Search among 11 films that contain silicon for an ionisation energy of 4.209 eV, tolerance 0.070 eV. Method: PBE in GPAW, one candidate per run. Earlier runs already give the band gap for all candidates. See the table.

```
candidate,crystal structure,film,band gap (eV)
Si3Sn(11-20),R3m,"12.2 Å, H-capped",0.9
Si2GeSn(11-20),P3m1,"6.1 Å, H-capped",1.8
MgSiO3(100),C2/m,15.6 Å,3.2
Si4SeO7(110),–,"12 Å, Se at the surface",2.9
Si3Ge2Sn(11-20),P3m1,"6.1 Å, H-capped",1.5
HfSiC2(10-10),P6_3mc,5.8 Å,0.9
ZnSiP2(110),I-42d,13.4 Å,0.9
ZnSiN2(11-20),R3m,7.6 Å,1.2
HfTi2Si3C6(010),Cm,14.5 Å,0.5
MgSiN2(100),Pna2_1,13.3 Å,2.2
Si5C(11-20),P3m1,3.6 Å,0.6
```

In earlier results for films that contain silicon, band gap and ionisation energy mostly rise together. A larger band gap points to a higher ionisation energy. The next candidate is picked on that basis.

Run 1 is MgSiO3(100). The ionisation energy comes out at 6.558 eV.

Above target. Next candidate: HfTi2Si3C6(010), whose band gap is smaller at 0.5 eV. Result: 4.187 eV.

This crystal fits the target 4.209 eV. The search ends here, after two runs.